This memo describes a search for the thickness of a hydrogen-capped film with (11-20) faces at which Si3Sn (P3m1) has a band gap of 1.108 eV, within 0.080 eV. Each run is a calculation with PBEsol in the unnamed code. Calculations can be run only at the following settings: 4, 6, 8 and 10 Å.

At 4 Å, the first calculation gives 2.666 eV. The starting setting sat at the edge of what is available, and the value it produced is too high. That leaves only settings on one side. Running 6 Å next gives 1.991 eV.

The value approached the target without reaching it, so the next run moves on to 8 Å. It gives 1.457 eV. That step was in the right direction but too short. We go further, to 10 Å, which gives 1.085 eV. With this result inside the tolerance, the search for 1.108 eV is complete after four runs.